The 12 crystals of space group Cm considered here are calculated one at a time with MACE-MPA-0 in MACE, until one gives a mean nearest-neighbour distance of 2.011 Å within 0.030 Å.

The following table gives the known mean atomic mass of every candidate.

```
candidate     mean atomic mass (u)
ScNbAlGaSb2                   79.7
Al3InB2As6                    55.6
GaIn2N3                       56.9
Mg3Zn4O7                      31.9
AlGa2InS6                     47.4
HfTi2Nb3C5N                   52.3
Si4Ge5C3                      42.6
Al4In2Sb3As3                  77.3
Y3TiO6                        41.1
NiPtRu2                      114.0
AlGa3In2As6                   76.3
Mg2ZnCdTe4                    92.1
```

For crystals of space group Cm, earlier calculations indicate that the mean nearest-neighbour distance is mostly larger where the mean atomic mass is higher. The selection of candidates follows this trend. AlGa3In2As6 is taken first. Its mean nearest-neighbour distance is 2.511 Å. With the result above the target, Mg3Zn4O7 follows, having a mean atomic mass of 31.9 u, which is lower. Its result is 1.993 Å. The result falls within the tolerance of the target, so this is the crystal being sought.